To find the share of Cs replaced by K that brings the density of Cs3GaCl6 (Fm-3m) to 2.331 g/cm³ within 0.050 g/cm³, runs with PBEsol in GPAW are made at several settings. Runs could be performed at 0, 33.3, 66.7 and 100 % and at no other settings.

The first run, at 0 %, gives 3.343 g/cm³.

With the first run placed at the extreme end of the range and its result too high, the search could only move in one direction. 66.7 % was therefore tried next, giving 2.479 g/cm³.

Further along, at 100 %, the value becomes 2.322 g/cm³, the previous step having been too short.

That result is within the tolerance, and no further runs were needed.

Listed below, in order of execution, are all the runs discussed so far.

| share replaced (%) | density (g/cm³) |
|---|---|
| 0 | 3.343 |
| 66.7 | 2.479 |
| 100 | 2.322 |